The aim is to find the biaxial strain in the (100) plane at which TiO2 (Pnma) has a band gap of 2.91 eV (within 0.01 eV), using r2SCAN calculations carried out with the unnamed plane-wave code. Runs are restricted to -1.2, 0, +1.2 and +2.4 %.

Starting at 0 %, the calculation yields 2.95 eV. To see which way to move from a value that is too high, the setting is changed to +2.4 %, where the result is 2.85 eV.

Joining the last two runs by a straight line gives an estimate of about +1.0 %, and the closest setting that can be used, +1.2 %, gives 2.91 eV. Since this is within the tolerance, no further runs are needed, and the search is complete after three runs.